## Biaxial strain in the (100) plane and the density of WMo (Pmmm)

At which biaxial strain in the (100) plane does the density of WMo (Pmmm) come to 14.926 g/cm³, within a tolerance of 0.040 g/cm³? This is established through calculations with PBEsol using VASP 6.6.1. For this purpose, computations are limited to the values -4.5, -3, -1.5 and 0 %.

The first run, at -4.5 %, gives 15.749 g/cm³. It is known that stretching a crystal usually lowers its density. As the value at this stage is too high, the search proceeds to -3 %, which gives 15.516 g/cm³. According to a linear estimate from the last two runs, the target lies at about +0.8 %. The calculation is carried out at 0 %, the nearest available setting, and produces 14.952 g/cm³. The result is therefore close enough to the target of 14.926 g/cm³, and the search ends after three runs.

All of the runs are collected below, in the sequence in which they were made.

| strain (%) | density (g/cm³) |
|---|---|
| -4.5 | 15.749 |
| -3 | 15.516 |
| 0 | 14.952 |